**A target minimum direct gap among crystals that contain lead**

Using VASP 6.6.1 and revTPSS, the minimum direct gap of 10 crystals that contain lead is calculated one candidate at a time until a value of 2.1 eV within 0.1 eV is found. Structural relaxation had been carried out separately, with r2SCAN, prior to these calculations. Known values of mean atomic mass for all candidates are given in the following table.

```
candidate   structure  mean atomic mass (u)
ScNbPb2O6        Pmm2                 64.83
Pb6SeS5          C2/m                123.54
Ba2TiPbO6        Pmm2                 62.57
Cs2PbF6         Fm-3m                 65.22
HfTi2Pb3O9         Pm                 69.32
Pb3Se2S          Immm                135.27
GaPbBO4          Pnma                 50.25
ZrAl2PbO6       I-42m                 44.84
Pb2SeS         Pmn2_1                131.36
PbTiO3           P4mm                 60.61
```

Among crystals that contain lead, a higher mean atomic mass has mostly gone with a smaller minimum direct gap in earlier results. The choice of candidate is guided by this.

1. The first candidate is Pb2SeS, with a calculated minimum direct gap of 0.4 eV.
2. A lower mean atomic mass is sought because the last value is too low. The candidate HfTi2Pb3O9 (69.32 u) is taken and gives 2.3 eV.
3. A higher mean atomic mass is sought because the last value is too high. The candidate Pb6SeS5 (123.54 u) is taken and gives 0.4 eV.

No crystal was found. The mean atomic mass sought was narrowed to the range from 69.32 u to 123.54 u by the results and the guiding rule, and no untried candidate falls within it. The closest value, 2.3 eV, was recorded for HfTi2Pb3O9.